## Matching a target formation energy among crystals that contain tungsten

We look for a formation energy of -0.73 eV/atom, within 0.04 eV/atom, among 10 crystals that contain tungsten. Each candidate is calculated in turn with rSCAN in VASP. Earlier calculations give the following values of volume per atom for the candidates.

| candidate | structure | volume per atom (Å³) |
|---|---|---|
| TaWSb2 | P-6m2 | 20.288 |
| TiW2 | I4/mmm | 15.772 |
| NbWSb2 | P-6m2 | 20.407 |
| WSiGe | I4mm | 14.243 |
| AgW3 | R-3m | 15.888 |
| VWSb2 | P-6m2 | 19.385 |
| WPbO4 | I4_1/a | 14.746 |
| NbWCN | P3m1 | 10.762 |
| V2W3N5 | P-6m2 | 9.512 |
| Ag3Ir3W4Mo2 | Pm | 15.341 |

In previous results for crystals that contain tungsten, the formation energy is mostly higher when the volume per atom is larger. That trend guides which candidate to try.

The search begins with TiW2, whose formation energy is -0.04 eV/atom. That is above the target, so the next candidate has a smaller volume per atom: WSiGe, at 14.243 Å³. It gives -0.06 eV/atom. Above the target. Next is NbWCN, with a volume per atom of 10.762 Å³, which is smaller. The calculation gives -0.44 eV/atom. The result is too high. We move to a crystal with a smaller volume per atom, V2W3N5 (9.512 Å³), which gives -0.72 eV/atom. That is within tolerance: V2W3N5 gives -0.72 eV/atom. The search is finished after four runs.